### Selection from crystals of three elements on the basis of refractive index

This memo sets out a search among 10 crystals of three elements for a refractive index of 4.1 within 0.1, calculating one candidate at a time with PBEsol in Quantum ESPRESSO 7.5. Previous calculations provide the band gap for each candidate, as follows.

```
candidate     structure  band gap (eV)
Sr2ClF3             R3m          5.896
Mg2TeSe              Cm          1.988
MgSiN2             R-3m          4.260
BaSb2O6           P-31m          2.996
K2BrCl             C2/m          4.569
TaRuP      half-Heusler          0.494
ScInN2            I-42d          1.832
Sr2OsH6           Fm-3m          2.343
ZrIrSb     half-Heusler          1.408
Zn3CdF8            C2/m          3.039
```

For crystals of three elements, previous results indicate that the refractive index is mostly lower where the band gap is larger. The choice of the next candidate follows this trend. First candidate: BaSb2O6, giving a refractive index of 1.9. The value falls short of the target. We therefore moved to TaRuP, whose band gap is smaller at 0.494 eV, and obtained 4.4. The last two results, joined by a straight line, point to a band gap of about 0.794 eV. ZrIrSb, with 1.408 eV, is the closest remaining candidate and gives 4.0. That matches the target of 4.1, so this is the crystal being looked for.